Question: which of 10 crystals that contain cadmium reaches a density of 4.79 g/cm³, within 0.10 g/cm³? I compute candidates one by one using PET-OMat-S in UPET. For guidance, here is the mean atomic mass of each candidate, known beforehand.

| candidate | structure | mean atomic mass (u) |
|---|---|---|
| Zn2CdO3 | Immm | 48.53 |
| Cd5Se2S3 | Cm | 81.62 |
| MgBeCd2Se4 | Pmm2 | 71.75 |
| Cd6TeSe2S3 | P31m | 88.02 |
| Mg5CdTe5Se | P31m | 79.24 |
| Mg3Cd3As4 | P-43m | 70.98 |
| Li5Cd2 | R-3m | 37.07 |
| MgZn3CdSe5 | R3m | 72.77 |
| CdAuSn2 | P-3m1 | 136.70 |
| Cd2TeSe | P-4m2 | 107.85 |

For crystals that contain cadmium, earlier results show mean atomic mass and density mostly rising together: a higher mean atomic mass usually means a higher density. I pick candidates accordingly.

My first run is for MgBeCd2Se4. The density is 4.66 g/cm³.

Since the value falls short, I move to a higher mean atomic mass and choose MgZn3CdSe5 (72.77 u). The result is 4.74 g/cm³.

This is the crystal I was looking for, so the search ends here.